Which of 12 crystals that contain lanthanum attains a band gap of 3.25 eV, within a tolerance of 0.10 eV? Candidates are calculated in turn, at the PBEsol level in VASP.

The mean nearest-neighbour distance of every candidate is already known from previous calculations. The values are as follows.

```
candidate   structure  mean nearest-neighbour distance (Å)
LiLaMo2O8         I-4                                 1.89
NaLaZr2O6      P4/mmm                                 2.21
La2ZnSi          Amm2                                 2.82
LaTiAlPbO6   P4_2/mmc                                 2.07
LaTaGe2O8       I-4m2                                 1.84
La4AsP3         Pm-3m                                 3.01
La2MgTiO6      P2_1/c                                 2.05
NaLaHf2O6        Amm2                                 2.13
LaHfCoAu         Amm2                                 2.56
La3YS4          Pm-3m                                 2.86
LaGe             Cmcm                                 3.10
La2YScO6         Amm2                                 2.19
```

In earlier results for crystals that contain lanthanum, the mean nearest-neighbour distances and band gaps have mostly moved in opposite directions, a larger mean nearest-neighbour distance usually meaning a smaller band gap. The selection follows this pattern. The calculation for La4AsP3, the first candidate, yields 0.00 eV. To raise the result, a candidate with a smaller mean nearest-neighbour distance is needed, and NaLaHf2O6 (2.13 Å) is calculated next, giving 3.66 eV. A straight line through the last two results puts the target at a mean nearest-neighbour distance of about 2.23 Å. Of the remaining candidates, NaLaZr2O6 comes nearest (2.21 Å), and it gives 3.10 eV. The two most recent results, taken as lying on a straight line, indicate a mean nearest-neighbour distance of approximately 2.19 Å. La2YScO6, with 2.19 Å, is closest to this and yields 3.29 eV. The target of 3.25 eV is reached by La2YScO6, at 3.29 eV, after four runs in all.